**Finding the share of Ge replaced by Pd that gives WSiGe (I4mm) a chosen mean nearest-neighbour distance**

At which share of Ge replaced by Pd does the mean nearest-neighbour distance of WSiGe (I4mm) reach 2.646 Å, to within 0.004 Å? We answer this with PBE calculations in VASP. We can run the calculations at 0, 33.3, 66.7 and 100 %, and at no other settings.

At 33.3 %, the first result is 2.635 Å.

This is too low, and one run does not tell us which way to go. A second run at 0 % gives 2.646 Å. The result lies within the tolerance, and the search is done after two runs.